Among 11 crystals of space group P3m1 that contain arsenic, we look for one with a maximum zone-centre phonon frequency without LO shift of 327.8 cm⁻¹ ± 10.0 cm⁻¹. Candidates are calculated one by one with PBEsol in VASP. Each candidate's volume per atom, as found in earlier calculations, is given in the table.

```
candidate   volume per atom (Å³)
Al2In2AsP3                 23.47
Ga3AsN4                    12.39
In4SbAs2P                  29.04
Al6AsP5                    20.86
GaSb2AsP2                  27.46
Ga2AsN                     16.63
Al4SbAs3                   24.44
Zn2AsBr                    24.89
AlBSbAs                    20.48
Al3Ga3AsN5                 12.44
NaLi5As2                   17.25
```

Guide: among crystals of space group P3m1 that contain arsenic, earlier results link a larger volume per atom with a lower maximum zone-centre phonon frequency without LO shift in most cases.

For Al3Ga3AsN5, the first candidate, the maximum zone-centre phonon frequency without LO shift is 733.5 cm⁻¹. The value exceeds the target, so the choice moves to a larger volume per atom. In4SbAs2P (29.04 Å³) gives 298.0 cm⁻¹. A straight line through the last two results puts the target at a volume per atom of about 27.90 Å³. Of those left, GaSb2AsP2 (27.46 Å³) is nearest and gives 377.1 cm⁻¹. All three runs are done, and none gives the wanted crystal. By the search rule and the results, its volume per atom should be between 27.46 Å³ and 29.04 Å³, but no untried candidate falls there. The closest result was 298.0 cm⁻¹, for In4SbAs2P.